My aim is a crystal among 12 crystals that contain tantalum with a density of 13.645 g/cm³, give or take 0.200 g/cm³. I run PBE calculations in GPAW for one candidate after another. The following table lists the known mean atomic mass for each candidate.

```
candidate	mean atomic mass (u)
TaMo3 (P4/mmm)	117.20
Ta2CrRuN4 (P3m1)	71.37
TaW2Si6 (C222)	79.68
HfTaC (P3m1)	123.82
TaNb2B6 (R-3m)	47.96
TaCo6W (P4/mmm)	89.80
ZrTa3C4 (Pmm2)	85.26
CaHfTa2O8 (P2)	59.04
TaAg3Te2S2 (Cmm2)	102.98
TaAsP (P2/c)	95.62
TiTaSi4 (F222)	56.86
TaNbN2 (P4/mmm)	75.47
```

Earlier results for crystals that contain tantalum indicate that the density tends to be higher when the mean atomic mass is higher, so I chose candidates with this in mind.

1. The first candidate is ZrTa3C4, with a density of 11.740 g/cm³.
2. The value is below the target. I therefore chose TaAsP, with its higher mean atomic mass of 95.62 u, and got 9.226 g/cm³.
3. Against the rule of thumb, TaAsP took the result further from the target. The mean atomic mass is clearly not the only factor, and the search goes on. Since the result is too low, I moved to HfTaC, whose mean atomic mass is higher at 123.82 u. The result is 13.620 g/cm³.

I therefore ended the search here, since this is the crystal I set out to find.